Finding the biaxial strain in the (10-10) plane at which Zr6MnTe2 (P-62m) reaches a target volume per atom

The task is to tune the biaxial strain in the (10-10) plane for Zr6MnTe2 (P-62m) until its volume per atom is 21.022 Å³, give or take 0.070 Å³. Each run is a PET-OMat-S calculation in UPET 0.3.1. The setting is limited to a fixed set. It can take -3, -1.5, 0, +1.5 and +3 %, and nothing in between.

We start at 0 %. The result is 21.358 Å³. The current result is too high. We know that stretching a crystal usually gives it more volume. So we move to -3 %. The result there is 20.683 Å³. The linear estimate from the last two runs is about -1.5 %. We take -1.5 %, the closest available setting. The result is 21.028 Å³. At -1.5 % we get 21.028 Å³. This is within the tolerance, so the search ends here after three runs.